The task for Si (P6_3/mmc) is to find the biaxial strain in the (0001) plane that brings its band gap to 0.415 eV, within 0.009 eV, using optB86b-vdW calculations in VASP 6.6.1. Available settings for the runs: 0, +1.5, +3 and +4.5 %, and no others.

Starting point 0 % yields 0.455 eV. With the starting run at the edge of the range and its value too high, all remaining candidates lie on one side. Result for +1.5 %: 0.439 eV. Not far enough yet. Continuing to +4.5 % yields 0.279 eV. With the target between the results at +1.5 % and +4.5 %, a point in between, +3 %, comes next, yielding 0.412 eV. +3 % gives 0.412 eV, which meets the target of 0.415 eV. That ends the search, after four runs. An exact 0.415 eV would lie at roughly +2.83 %, by interpolation between the runs.

Below is the full list of runs, kept in the order in which they were done.

| strain (%) | band gap (eV) |
|---|---|
| 0 | 0.455 |
| 1.5 | 0.439 |
| 4.5 | 0.279 |
| 3 | 0.412 |